Here the goal is a formation energy of -1.10 eV/atom, to within 0.10 eV/atom, among 14 crystals that contain hafnium. I did the calculations one by one with LDA in VASP. The table below lists the volume per atom of every candidate, as known from earlier calculations.

| candidate | volume per atom (Å³) |
|---|---|
| Hf3Ti2MoN6 (P-62m) | 10.187 |
| Hf3Ga3Mo2 (P6_3/mcm) | 16.715 |
| HfSn2Pb3O9 (Cmmm) | 13.335 |
| HfTiPd2O6 (R3) | 11.151 |
| CaHfAl2O6 (R32) | 9.470 |
| Hf2VWO8 (Cmmm) | 11.364 |
| SrHf2PbO6 (Amm2) | 13.599 |
| Zr3HfSi4 (Pmma) | 17.068 |
| Hf3VO8 (Amm2) | 10.120 |
| ZrHfSi2 (Pmmm) | 16.935 |
| HfIrSi (P-62m) | 15.227 |
| HfTiCN (P-6m2) | 10.557 |
| HfGeO4 (I-4m2) | 11.970 |
| HfTeS (P3m1) | 24.315 |

In earlier results for crystals that contain hafnium, the ones with a larger volume per atom mostly had a higher formation energy, which is what I used here. I began with Hf2VWO8. Its formation energy comes out at -3.14 eV/atom. To bring the value up, Zr3HfSi4 is chosen for its larger volume per atom (17.068 Å³). Result: -0.62 eV/atom. Fitting a straight line to the last two results, the target should be at a volume per atom of roughly 15.982 Å³. The closest remaining candidate is Hf3Ga3Mo2 (16.715 Å³), which gives -0.47 eV/atom. That result for Hf3Ga3Mo2 goes against the trend, so the volume per atom alone doesn't decide it. I continued from this point. With the value too high, the next candidate is HfIrSi, with a smaller volume per atom (15.227 Å³). It yields -1.11 eV/atom. So this is the crystal I was looking for.